**Finding the biaxial strain in the (0001) plane at which ScZnAlO4 (R3m) reaches a set density**

Aim of these runs: find the biaxial strain in the (0001) plane at which the density of ScZnAlO4 (R3m) comes to 4.338 g/cm³ within 0.007 g/cm³. Method: PET-OMAD-S, program: UPET. Runs are possible at -1, 0, +1 and +2 % only, so I have to work with those points.

The first setting I try is 0 %. Result: 4.436 g/cm³. Stretching a crystal usually lowers its density. With the current value too high, that points me to +1 %, and the run there gives 4.386 g/cm³. A straight line through the last two runs reaches the target at about +2.0 %. The nearest available setting is +2 %, which gives 4.340 g/cm³. Close enough to 4.338 g/cm³. I stop the search after three runs.